What share of Mn replaced by Ti gives MnB2 (P6/mmm) a density of 5.934 g/cm³, within 0.070 g/cm³? MACE-MPA-0 calculations in MACE 0.3.16 provide the answer. Calculations are available only at 0, 33.3, 66.7 and 100 %.

A first run at 66.7 % yields 4.879 g/cm³. The value is too low. With one run the direction is unknown, so a second is made at 100 %, giving 4.500 g/cm³.

Reversing direction, a run at 33.3 % gives 5.307 g/cm³. The target is still further on, so 0 % comes next. It gives 5.931 g/cm³. This meets the target of 5.934 g/cm³ within the tolerance after four runs.

The table below lists all runs in the order in which they were made.

```
share replaced (%)  density (g/cm³)
66.7                          4.879
100                           4.500
33.3                          5.307
0                             5.931
```